Which of the crystals that contain indium has the wanted elastic constant C11

Which of 10 crystals that contain indium has an elastic constant C11 of 58 GPa, within 6 GPa? To find out, we calculate the elastic constant C11 with SevenNet-l3i5 in SevenNet 0.13.0 for one candidate after another.

Earlier calculations give the formation energy for every candidate, as shown in the following table.

| candidate | formation energy (eV/atom) |
|---|---|
| AlInCu3O6 (R3m) | -1.23 |
| Ga3InCu4O8 (P-3m1) | -1.25 |
| In4Sb3P (P-4m2) | -0.13 |
| In3AgP2Te2 (P-4m2) | -0.25 |
| LiIn3P2Te2 (P-4m2) | -0.44 |
| In5CuSe8 (F-43m) | -0.47 |
| Ga2InAs2P (P3m1) | -0.29 |
| BaSrTaInO6 (F-43m) | -2.66 |
| AlGaIn2O4 (P-3m1) | -1.72 |
| Ti3InO6 (R3) | -2.52 |

We rely on a trend seen in earlier results for crystals that contain indium. Those with a higher formation energy mostly have a lower elastic constant C11.

First we calculate Ga3InCu4O8, which gives 192 GPa. The value is too high, which points to a higher formation energy. The next choice, In4Sb3P at -0.13 eV/atom, yields 63 GPa. This crystal meets the target of 58 GPa, and the search stops after two runs.